We want the pressure at which ZnO (P4_2/mnm) has a maximum zone-centre phonon frequency without LO shift of 586 cm⁻¹, to within 1 cm⁻¹. To find it we run PBEsol in VASP at several settings. The setup allows runs at 0, 1.5, 3, 4.5 and 6 GPa and at nothing in between.

Our first setting is 0 GPa. It gives 572 cm⁻¹. The first run sat at one end of the available range and came out too low, so only settings on one side remain. The next run uses 3 GPa and gives 586 cm⁻¹. This is close enough to the target of 586 cm⁻¹, and the search stops after two runs.